We looked for a crystal among 10 films with (010) faces whose ionisation energy is 5.87 eV, within 0.10 eV, calculating one candidate at a time using PBEsol in Quantum ESPRESSO 7.5. The table lists the mean nearest-neighbour distance of the candidates, as obtained in earlier calculations.

```
candidate       crystal structure    film  mean nearest-neighbour distance (Å)
HfO2(010)                  P2_1/c   7.7 Å                               2.0077
YScIn2N4(010)                C2/m   6.7 Å                               2.1515
Sc2HfGeO7(010)                 Cm   4.4 Å                               1.8683
Bi2O3(010)                 P2_1/c  12.1 Å                               2.1431
TiO2(010)                    Pbcn  11.0 Å                               1.8419
ZnSiN2(010)                Pna2_1  15.6 Å                               1.7919
LaYO3(010)                   C2/m   5.7 Å                               2.2252
Zn2NCl(010)                Pna2_1   7.3 Å                               1.9541
YScN2(010)                   C2/m   8.3 Å                               2.1752
ZnGeN2(010)                P2_1/c  15.9 Å                               1.8733
```

Within films with (010) faces, the mean nearest-neighbour distance and the ionisation energy have mostly moved in opposite directions in earlier results: a larger mean nearest-neighbour distance, a lower ionisation energy. That helps decide where to look.

The search begins with ZnSiN2(010), which gives 6.12 eV. Since the value is too high, the next candidate should have a larger mean nearest-neighbour distance. That is TiO2(010), at 1.8419 Å, and it yields 7.15 eV. The result for TiO2(010) moved away from the target, against the rule of thumb, so the mean nearest-neighbour distance is not all that matters. The search continues. Since the value is too high, the next candidate should have a larger mean nearest-neighbour distance. That is HfO2(010), at 2.0077 Å, and it yields 3.74 eV. A straight line through the last two results puts the target at a mean nearest-neighbour distance of about 1.9041 Å. Of the crystals left, ZnGeN2(010) comes nearest (1.8733 Å), and it gives 5.87 eV. The search is finished: this is the crystal that was sought, found after four runs.